# Looking through crystals of space group P3m1 that contain oxygen for the right maximum zone-centre phonon frequency without LO shift

This search goes through 14 crystals of space group P3m1 that contain oxygen looking for a maximum zone-centre phonon frequency without LO shift of 428.81 cm⁻¹, within 20.00 cm⁻¹. We run PBE in VASP 6.6.1 on one candidate at a time. We already have the volume per atom for all candidates from earlier work, as follows.

```json
[
  {"candidate": "LaAgSO", "volume per atom (Å³)": 22.4},
  {"candidate": "CaZnO2", "volume per atom (Å³)": 15.1},
  {"candidate": "BaSrVSnO6", "volume per atom (Å³)": 15.7},
  {"candidate": "LiYSO", "volume per atom (Å³)": 17.9},
  {"candidate": "Ba2TeO", "volume per atom (Å³)": 40.4},
  {"candidate": "LiYTeO", "volume per atom (Å³)": 21.5},
  {"candidate": "LaLuO3", "volume per atom (Å³)": 14.7},
  {"candidate": "LiYSeO", "volume per atom (Å³)": 19.2},
  {"candidate": "MgCo2O3", "volume per atom (Å³)": 12.0},
  {"candidate": "ZrHfGeO6", "volume per atom (Å³)": 10.5},
  {"candidate": "AlCuO2", "volume per atom (Å³)": 11.4},
  {"candidate": "MgZn2O3", "volume per atom (Å³)": 12.3},
  {"candidate": "LiGaO2", "volume per atom (Å³)": 11.2},
  {"candidate": "CaTiSeO2", "volume per atom (Å³)": 15.2}
]
```

In earlier results for crystals of space group P3m1 that contain oxygen, those with a larger volume per atom have tended to show a lower maximum zone-centre phonon frequency without LO shift, and we use that to choose the next candidate.

We began with CaTiSeO2, whose maximum zone-centre phonon frequency without LO shift comes out at 598.29 cm⁻¹. That is too high, so we moved to a crystal with a larger volume per atom: LiYTeO, at 21.5 Å³. It gives 482.99 cm⁻¹. The straight line through the last two results reaches the target at a volume per atom of about 24.5 Å³, so LaAgSO, with 22.4 Å³, is next. It comes out at 263.29 cm⁻¹. Here is where things stand: no remaining candidate has a volume per atom between 21.5 Å³ and 22.4 Å³, which is the window the results and the search rule point to. The nearest value we found was 482.99 cm⁻¹, for LiYTeO. That closes the search.